# Control of the volume per atom of BN (P6_3/mmc) through the pressure

At which pressure does the volume per atom of BN (P6_3/mmc) come to 8.515 Å³, within 0.030 Å³? We answered this with rev-vdW-DF2 calculations in VASP 6.6.1. Only 0, 1, 2 and 3 GPa are available as settings for the runs.

A first calculation at 1 GPa yields 8.699 Å³.

The current result is too high. Because pressure lowers the volume per atom, the search moved to 2 GPa, which gave 8.518 Å³.

The result is close enough to 8.515 Å³, so no further runs were needed.